The question is which share of Si replaced by Ge brings the mean nearest-neighbour distance of W2MoSi6 (C222) to 2.596 Å, within 0.004 Å. Each run uses LDA in VASP. Available settings for runs: 0, 16.7, 50, 83.3 and 100 %, and none in between.

Run one: 100 %, with 2.624 Å. The first run used the extreme setting and gave a value that is too high, so only settings on one side remain. The next is 50 %, which gives 2.585 Å.

One side of the target is at 50 %, the other at 100 %. The run at 83.3 %, between them, gives 2.595 Å. That meets the target of 2.596 Å within tolerance. The search stops here, after three runs.